Among 10 films that contain sulfur, we look for one whose electron affinity lies within 0.1 eV of 4.7 eV. The calculations use GPAW 26.7.0 at the PBE0@PBE level, one candidate at a time. Before these calculations, all structures had been relaxed with PBE.

The band gap of each candidate is known from earlier calculations and is listed below.

```
candidate	crystal structure	film	band gap (eV)
SrCaTeS(11-20)	R3m	4.4 Å	3.895
AgGaS2(110)	I-42d	10.2 Å	3.401
CdS(10-10)	wurtzite	18.2 Å	2.826
Pb5TeS4(110)	C2/m	8.2 Å	2.413
SnS2(001)	Fd-3m	13.2 Å	2.413
PtS(101)	P4_2/mmc	9.2 Å	2.020
Cd2TeS(11-20)	R3m	4.4 Å	3.514
PbS(001)	rock salt	6.0 Å	2.944
Mg2SO(110)	P4/mmm	19.4 Å	5.100
AlAgSeS(010)	Cc	4.2 Å	4.465
```

The choice of candidate is guided by earlier results for films that contain sulfur: in these, the band gap and electron affinity mostly move in opposite directions, so a larger band gap points to a smaller electron affinity.

For the first candidate, Cd2TeS(11-20), the result is 3.1 eV.

As the value falls short of the target, a crystal with a smaller band gap is chosen next. This is PtS(101), at 2.020 eV, and the result is 4.7 eV.

This is the crystal the search was looking for, so it ends here.